## Locating a desired minimum direct gap among crystals that contain silicon

To find a crystal with a minimum direct gap of 1.251 eV (tolerance 0.200 eV) among 13 crystals that contain silicon, we calculated candidates individually with LDA in Quantum ESPRESSO. Earlier calculations provide the formation energy for every candidate, as given below.

```
candidate      structure  formation energy (eV/atom)
SiO2            fluorite                      -2.052
Si11Ge                C2                       0.002
ZrSiC2               R3m                       0.037
Hf5SiN8              I-4                      -1.715
HfSiGeSnO8         I-4m2                      -2.729
TiSi3O8               C2                      -3.146
HfTiSiGeO8         I-4m2                      -3.079
SnSiO3              Amm2                      -1.510
SiGe9              I-4m2                       0.009
ZrPdSi      half-Heusler                      -0.845
SiO2              C222_1                      -3.151
SiGe         zinc blende                       0.012
MgSiO3              C2/m                      -3.163
```

The choice of the next candidate was based on earlier results for crystals that contain silicon, in which a higher formation energy mostly accompanies a smaller minimum direct gap.

Starting with SiGe9, we obtain a minimum direct gap of 0.288 eV. The result falls short of the target. Moving to a lower formation energy, we calculated ZrPdSi (-0.845 eV/atom) and obtained 1.191 eV. With this result within the tolerance, the crystal meets the target of 1.251 eV, and no further candidates were examined.